Selection of a crystal with a required formation energy from crystals that contain aluminium

The question addressed here is which of 12 crystals that contain aluminium reaches a formation energy of -1.480 eV/atom, with a tolerance of 0.100 eV/atom. It is answered by calculating the formation energy with r2SCAN in VASP, candidate by candidate. Previous calculations give the following values of the volume per atom for the candidates.

```
candidate            volume per atom (Å³)
Sc2AlGaN4 (P3m1)                     12.7
YSc4Al2N7 (Cm)                       11.3
ScAl2BiO6 (P-3m1)                    11.5
LaLuAl2O6 (Fm-3m)                    10.3
Al4CuPt (Cmmm)                       16.7
Zr10AlGaSb6 (P-31m)                  21.2
AlSb2As2N (I-4m2)                    23.7
Mg2AlCuSe4 (I-42m)                   23.8
Al2Cl3F3 (Fmmm)                      17.2
Al2CS (I-42d)                        15.2
Al2Ga3N5 (I-4m2)                     11.0
Al3GaSbAs3 (R3m)                     24.4
```

Among crystals that contain aluminium, earlier results indicate that a larger volume per atom mostly goes with a higher formation energy. The choice of candidates follows this trend.

Calculated first, Al4CuPt gives a formation energy of -0.375 eV/atom. Too high, so ScAl2BiO6 is tried next, with a smaller volume per atom of 11.5 Å³. Its result is -2.834 eV/atom. A straight line through the last two results puts the target at a volume per atom of about 14.4 Å³. Among the remaining candidates, Al2CS comes nearest, with 15.2 Å³, and it gives -0.759 eV/atom. From the last two results, a linear estimate suggests a volume per atom of about 13.9 Å³. The nearest candidate still available is Sc2AlGaN4, with a volume per atom of 12.7 Å³. It returns -1.472 eV/atom. This is close enough to the target of -1.480 eV/atom, and the search concludes with this crystal after four runs.